I search for the biaxial strain in the (001) plane that gives Si7Ge5 (Cm) a volume per atom of 20.97 Å³, within 0.03 Å³. The runs use PBEsol in GPAW 26.7.0. I can run the calculations at -1, -0.5, 0, +0.5 and +1 % and at no other settings.

I start at 0 % and get 21.22 Å³. The value so far is too high. Since stretching a crystal usually gives it more volume, I move to -0.5 %, which gives 21.09 Å³. Going by a straight line through the last two points, the target lies at about -0.96 %. So I take -1 %, the nearest setting, which gives 20.96 Å³. That is within the tolerance, and the search stops here.